The task is to find, among 14 crystals of space group R-3, one whose bulk modulus is 168.54 GPa within 5.00 GPa. The bulk modulus comes from SevenNet-l3i5 calculations in SevenNet 0.13.0, run for one candidate at a time. Earlier calculations give the formation energy for every candidate, listed below.

```
candidate  formation energy (eV/atom)
LiNbS3                          −0.98
Lu4Ti3O12                       −3.35
InSbF6                          −2.30
Ca2LaRuO6                       −2.37
CdPtCl6                         −0.65
NiPt3As8                        −0.46
Y2ScAlO6                        −3.36
Li2NbBiO6                       −1.82
Lu3AlO6                         −3.52
La2HfPbO6                       −2.94
Al3GaS6                         −0.90
ZnIn2SnO6                       −1.47
In2CdSiO6                       −1.68
Li2NbVS6                        −0.80
```

In earlier results for crystals of space group R-3, the formation energy and the bulk modulus mostly move in opposite directions. A higher formation energy therefore points to a lower bulk modulus, and that guides the choice.

1. Starting with NiPt3As8, the calculated bulk modulus is 131.91 GPa.
2. Since the value falls short, a candidate with a lower formation energy comes next. That is ZnIn2SnO6 (−1.47 eV/atom), which gives 122.33 GPa.
3. The result for ZnIn2SnO6 moved away from the target, against the rule of thumb, so the formation energy is not all that matters here. The search goes on. To bring the value up, the next candidate has a lower formation energy: Ca2LaRuO6 (−2.37 eV/atom). The result is 116.99 GPa.
4. The value for Ca2LaRuO6 went away from the target despite its formation energy, so that property alone does not settle it. The search goes on from here. Since the value falls short, a candidate with a lower formation energy comes next. That is Lu3AlO6 (−3.52 eV/atom), which gives 165.26 GPa.

That matches the target within the tolerance, so the search stops with this crystal.